Selecting among crystals of two elements by minimum direct gap

Among 8 crystals of two elements, the search looks for one with a minimum direct gap of 3.41 eV, within 0.04 eV. Each candidate is calculated separately with PBEsol in FLEUR MaX-R8.1. Before these calculations, all structures had been relaxed with r2SCAN+D3(BJ).

The known mean atomic mass of the candidates is as follows.

```
candidate        mean atomic mass (u)
InS (P6_3/mmc)                  73.44
GaTe (P6_3/mmc)                 98.66
Bi2Se3 (R-3m)                  130.97
GaSe (P6_3/mmc)                 74.35
SnF4 (I4/mmm)                   38.94
ZrS2 (R-3m)                     51.78
GaS (P6_3/mmc)                  50.89
GaS (P-6m2)                     50.89
```

Earlier results for crystals of two elements show that those with a higher mean atomic mass mostly have a smaller minimum direct gap. The search uses this to choose the next candidate.

The search starts with GaS (P6_3/mmc), which gives 1.67 eV. The result lies below the target. Next is SnF4, whose mean atomic mass of 38.94 u is lower, and the calculation gives 3.43 eV. With this value inside the tolerance, the crystal is the one sought, and the workflow finishes after two runs.